# How I found the strain along [1-100] under uniaxial stress for a chosen volume per atom in Cd6TeSe2S3 (P31m)

To find the strain along [1-100] under uniaxial stress that brings the volume per atom of Cd6TeSe2S3 (P31m) to 27.365 Å³ (within 0.020 Å³), I ran a series of PET-OMAD-S calculations in UPET. The only settings I can do runs at are -3, -1.5, 0, +1.5 and +3 %.

I started at 0 % and got 27.307 Å³. At this point the value is too low. Since stretching a crystal usually gives it more volume, I moved to +1.5 %, which gave 27.405 Å³. I ended up bracketing 27.365 Å³ between 0 % and +1.5 %. These are adjacent settings and neither gets within the tolerance. Of the two, +1.5 % comes closest at 27.405 Å³, and linear interpolation puts the target at about +0.9 %.